## Density of BiSb3Te6 (R3m) as a function of strain along [1-100] under uniaxial stress

For BiSb3Te6 (R3m), the question is which strain along [1-100] under uniaxial stress gives a density of 7.003 g/cm³ within 0.006 g/cm³. Each run is a PBE+D3(BJ) calculation in VASP. The entries for this crystal cover -2.4, -1.2, 0, +1.2 and +2.4 % and no other settings.

Starting at +1.2 %, the run gives 6.929 g/cm³. So far the value is too low. It is known that stretching a crystal usually lowers its density. Accordingly 0 % is tried next and yields 6.956 g/cm³.

Drawing a straight line through the last two runs puts the target near −2.1 %. The closest available setting is −2.4 %, which gives 7.014 g/cm³. With the target between the values at −2.4 % and 0 %, −1.2 % is tried next and gives 6.985 g/cm³. The target of 7.003 g/cm³ lies between the results for −2.4 % and −1.2 %, which are neighbouring settings, but neither result is within the tolerance. The closest is −2.4 %, with 7.014 g/cm³. A straight line between the two results reaches the target at about −1.9 %.